### A crystal with the wanted density among crystals that contain nickel

Goal: among 9 crystals that contain nickel, find one with a density of 16.7 g/cm³ (tolerance 0.3 g/cm³). Each candidate is calculated separately in VASP at the LDA level. Listed below is the mean atomic mass of every candidate, known in advance.

```
candidate   structure  mean atomic mass (u)
LuNiC2           Amm2                    64
NiSi             Pnma                    43
ZnNi        CsCl type                    62
AlNi        CsCl type                    43
Ni3Pt      Cu3Au type                    93
AlNi3      Cu3Au type                    51
YNi4Si           Cmmm                    59
AlNi        rock salt                    43
NiPt           P4/mmm                   127
```

Guide for the choice: in earlier results for crystals that contain nickel, mean atomic mass and density mostly rise together. First candidate: YNi4Si, with a density of 7.6 g/cm³. To bring the value up, NiPt is chosen (mean atomic mass 127 u, higher). Result: 16.9 g/cm³. Match found. The search ends with this crystal.